The biaxial strain in the (001) plane required for a chosen strain normal to the plane in Y2ScInN4 (Cm)

We wish to determine the biaxial strain in the (001) plane for which Y2ScInN4 (Cm) has a strain normal to the plane of -0.76 %, allowing a tolerance of 0.20 %. Each trial is a calculation with PET-OMAD-S, carried out in UPET. Only the settings -2, -1, +1 and +2 % may be used for runs. Intermediate values are not accessible.

Starting at +2 %, we obtain -1.52 %. As the value found so far is too low and a crystal that is stretched in a plane usually gets thinner across it, the search continues with -1 %. The result at this setting is 0.76 %. A linear estimate from the last two results places the target near +1.0 %. We therefore run at +1 %, the nearest setting available, and obtain -0.75 %. The result therefore meets the target within the tolerance. In total, three runs were needed.